**Target maximum zone-centre phonon frequency without LO shift among crystals that contain hafnium**

Calculations with PET-OMat-S in UPET 0.3.1 were made, one candidate at a time, to find which of 12 crystals that contain hafnium had a maximum zone-centre phonon frequency without LO shift of 395.8 cm⁻¹ within 10.0 cm⁻¹. Values of the volume per atom from earlier calculations are given below for all candidates.

```
candidate       structure  volume per atom (Å³)
HfPdBi               I4mm                22.131
ZrHfCo4Si4           Cmmm                13.457
Hf2CoPd3Si4         P-4m2                15.199
HfCoF6              Fm-3m                16.616
Hf2Nb2CrN5         I4/mmm                10.973
HfTa3Si2             Fmm2                16.713
HfTi2C3             P-3m1                11.008
ZrHfNb2O8            Pmm2                11.192
CsHf2P2            I4/mmm                30.654
HfMn6Ge2Sn4        P6/mmm                16.140
Hf5TaSi2C4          P-3m1                14.323
HfNiSi       half-Heusler                15.999
```

The candidates were ordered using earlier results for crystals that contain hafnium: in those, a larger volume per atom mostly meant a lower maximum zone-centre phonon frequency without LO shift.

1. The first candidate was Hf2CoPd3Si4, with a maximum zone-centre phonon frequency without LO shift of 537.7 cm⁻¹.
2. Too high, so the search moved to a larger volume per atom, choosing HfPdBi at 22.131 Å³. It gave 148.6 cm⁻¹.
3. From the last two results, a linear estimate placed the target near a volume per atom of 17.727 Å³. The candidate closest to this, HfTa3Si2 with 16.713 Å³, gave 398.4 cm⁻¹.

Its result matched 395.8 cm⁻¹ within the tolerance, which made it the crystal looked for.